The question is which biaxial strain in the (001) plane brings the density of ZrHfO4 (Pc) to 8.24 g/cm³, within 0.01 g/cm³. Calculations with CHGNet 0.3.0 in the chgnet package answer it. The available settings are -2.4, -1.6, -0.8 and 0 %. No others can be run.

First setting: 0 %. Result: 8.01 g/cm³. The value so far is too low. It is known that stretching a crystal usually lowers its density. This points to -1.6 %. The run there gave 8.16 g/cm³. A straight line through the last two runs reaches the target near -2.45 %. The nearest available setting is -2.4 %. It gives 8.23 g/cm³. This meets the target of 8.24 g/cm³ within the tolerance. The search stops after three runs.